Which of 13 crystals of space group P3m1 that contain nitrogen has a Fermi velocity of 3.150 ×10⁵ m/s, within 0.100 ×10⁵ m/s? The Fermi velocity is calculated with PBEsol in VASP, one candidate at a time.

Before any calculation, the mean atomic mass of every candidate is at hand:

```
candidate  mean atomic mass (u)
TaRuN2                    77.51
NbCrN2                    43.23
TaWN                     126.27
TaCrCN                    64.74
Ni2NCl                    41.71
VWN2                      65.70
NbAlN2                    36.98
MnSnPN                    54.66
NiSiN2                    28.70
ZnPbPN                    79.39
VMoN2                     43.73
Fe2NCl                    40.29
ZrTaCN                    74.55
```

Past calculations on crystals of space group P3m1 that contain nitrogen point to a trend. A higher mean atomic mass mostly comes with a higher Fermi velocity. This guides the choice of candidates. First up is Fe2NCl, with a result of 2.252 ×10⁵ m/s. The result falls short. We turn to a crystal with a higher mean atomic mass: MnSnPN, at 54.66 u. Its result is 3.079 ×10⁵ m/s. This crystal is the one the search was looking for.